Which biaxial strain in its plane gives AgF (single layer) a minimum direct gap of 1.579 eV, within 0.020 eV? Runs with r2SCAN in VASP settle the question. Calculations are available only at the following settings: -2, -1, 0, +1 and +2 %.

A first run is made at 0 %. It gives 1.704 eV. Since the value is too high and its trend unknown, a second run is made at +1 %. It yields 1.806 eV.

A linear estimate from the last two runs points to about −1.2 %. The closest setting available is −1 %, which gives 1.568 eV. The result meets the target of 1.579 eV within the tolerance, so no further run is needed. The search took three runs.